Aim: to find which of 10 crystals of space group R3c has a band gap of 5.751 eV, within 0.100 eV. The band gap is calculated with PBE0 in VASP, one candidate at a time. Geometries were taken from a prior relaxation with PBEsol.

For each candidate the mean atomic mass is known in advance. The table gives these values.

```
candidate,mean atomic mass (u)
Cu3AsS3,51.68
MgSiO3,20.08
Ag3AsS3,70.67
Li3BiTe3,87.51
AlBiO3,56.79
MgTiO3,24.03
Li3BiSe3,66.67
Li3BiS3,46.57
LiNbO3,29.57
Au3AsS3,108.86
```

Earlier work on crystals of space group R3c shows that a higher mean atomic mass is mostly found together with a smaller band gap, and this is used to direct the search.

First to be calculated is Cu3AsS3, with 2.565 eV. Since the value lies below the target, MgSiO3 is chosen for its lower mean atomic mass of 20.08 u. Its result is 8.142 eV. Linear estimate from the last two results: a mean atomic mass of about 33.63 u. The closest candidate left is LiNbO3, at 29.57 u, which gives 5.729 eV. The crystal sought has thus been found, and the search is complete.